The question is which of 8 crystals of space group Imm2 that contain copper reaches a formation energy of -0.19 eV/atom, within 0.01 eV/atom. I compute the candidates one by one with PBE in Quantum ESPRESSO 7.5. The table gives the known mean atomic mass of each candidate.

\begin{tabular}{lr}
\hline
candidate & mean atomic mass (u) \\
\hline
MgCu2O3 & 33 \\
Cu2Te & 85 \\
VNiCu & 58 \\
CuAuSn2 & 124 \\
Co3NiCu & 60 \\
TiAl2Cu & 41 \\
Al2CoCu2 & 48 \\
CoNiCu & 60 \\
\hline
\end{tabular}

My choice was guided by earlier results for crystals of space group Imm2 that contain copper. In these, a higher mean atomic mass mostly comes with a higher formation energy.

For CoNiCu, the first candidate, I get 0.09 eV/atom. That is too high, so I take a crystal with a lower mean atomic mass next: TiAl2Cu, with 41 u. It gives -0.19 eV/atom. It matches the target of -0.19 eV/atom, so the search ends with this crystal.